This search runs through 9 crystals that contain tellurium one by one. It stops at a density of 5.264 g/cm³, within 0.200 g/cm³. All calculations use PBE in VASP 6.6.1. The mean atomic mass of all candidates is already at hand:

```
candidate     structure  mean atomic mass (u)
ScTlTe2            R-3m                   126
Cd4TeSe3             Cm                   102
In2Cu2Te3S           C2                    96
ZnW6SiTe6           P-6                   140
Cd4Ni2Te3Se3         Pm                    99
HgTe             P3_221                   164
ZnPbTe2          P6_3mc                   132
Mg4Te2SeS        I4/mmm                    58
MgMnTe2          Pmn2_1                    84
```

The choice is guided by earlier results for crystals that contain tellurium. There, a higher mean atomic mass usually means a higher density. The search starts with ScTlTe2. The result is 6.511 g/cm³. The result is too high. Next is Cd4TeSe3, with a lower mean atomic mass (102 u). It gives 5.387 g/cm³. This crystal fits the requirement. No further candidates are needed.